The aim here is to find, among 9 crystals that contain cadmium, one with an effective electron mass of 0.08 mₑ to within 0.02 mₑ. Each candidate gets its own PBEsol calculation in VASP 6.6.1, one after the other.

From previous calculations we know the band gap for every candidate. Here they are:

```
candidate,structure,band gap (eV)
CsCdCl3,cubic perovskite,1.7
Al2CdS4,spinel,2.5
CaMg2CdS4,Cm,2.5
ZnCd5SeS5,P3m1,0.7
MnCdSeS,Cm,0.9
La2CdS4,spinel,1.0
ScCdSbS4,I-4,0.9
Cd3S3O10,P2_1,3.5
Zn2Cd5Se6S,R3m,0.6
```

We lean on earlier results for crystals that contain cadmium, in which a larger band gap mostly goes together with a larger effective electron mass.

1. The search opens with CsCdCl3. Its effective electron mass is 0.24 mₑ.
2. Too high. Going to a smaller band gap, we tried La2CdS4 (1.0 eV) and got 0.24 mₑ.
3. The result is above the target, so the next pick has a smaller band gap. That is Zn2Cd5Se6S, with 0.6 eV, and it gives 0.07 mₑ.

This is the one we were looking for, found after three runs.